The aim is to find the thickness of a film with (10-10) faces at which MgTe (wurtzite) has a minimum direct gap of 2.390 eV, to within 0.010 eV. Calculations use PW91 in GPAW 26.7.0. Structures used here come from earlier relaxations with PBE. We can run the calculation at 4, 8, 12 and 16 Å, but not at any other setting.

At 8 Å, the first result is 2.490 eV.

Too high, but a single run does not tell us the direction. At 12 Å the result is 2.424 eV.

The value moved toward the target without reaching it. At 16 Å, further on, the result is 2.392 eV.

That meets the target of 2.390 eV within the tolerance. The search ends after three runs.